There are 9 crystals that contain indium to choose from. We look for one with an elastic constant C11 of 42.7 GPa, within 10.0 GPa. The elastic constant C11 is calculated with PET-OMAD-S in UPET 0.3.1, one candidate at a time.

The table below lists the formation energy of each candidate from earlier calculations.

| candidate | structure | formation energy (eV/atom) |
|---|---|---|
| LiIn2AgTe4 | I-4 | -0.40 |
| Sc2AlIn2N5 | R3m | -0.98 |
| MgInGe | half-Heusler | -0.01 |
| ScInN2 | P4/mmm | -0.90 |
| In2AsP | I-42d | -0.20 |
| MgInSn2 | Heusler | -0.02 |
| HfInAu2 | Heusler | -0.43 |
| Zn4InAs3 | P4/mmm | -0.05 |
| Ga3InSb3P | R3m | -0.12 |

Earlier data on crystals that contain indium help here. In these, the elastic constant C11 is mostly lower where the formation energy is higher. This tells us which candidate to try.

1. We start with Sc2AlIn2N5. The result is 369.7 GPa.
2. This is too high. So we pick a crystal with a higher formation energy: Zn4InAs3, with -0.05 eV/atom. It gives 100.1 GPa.
3. We are above the target. Next is MgInGe, with a higher formation energy of -0.01 eV/atom. Its result is 27.6 GPa.
4. Too low. We move to a lower formation energy and choose MgInSn2 (-0.02 eV/atom). The result is 33.4 GPa.

This crystal meets the tolerance. The search ends after four runs.